Volume per atom of GaAs (zinc blende) as a function of pressure

The aim is to establish the pressure for which the volume per atom of GaAs (zinc blende) lies within 0.1 Å³ of 21.7 Å³. To this end, runs at several settings were made with PET-OMAD-S in UPET 0.3.1. Calculations can be performed only at the following settings: 0, 2, 4 and 6 GPa.

At 0 GPa, the starting point, the result is 22.7 Å³. The next run uses 4 GPa and gives 21.5 Å³. This setting was chosen because the value so far was too high, and pressure lowers the volume per atom.

The target lies between the results at 0 GPa and 4 GPa, so the next run is at 2 GPa, between the two. It gives 22.1 Å³. Between the adjacent settings 2 GPa and 4 GPa the result passes the target of 21.7 Å³, yet neither falls within the tolerance. Interpolating linearly gives about 3.3 GPa as the point where the target would be reached. Of the two, 4 GPa comes closest, at 21.5 Å³.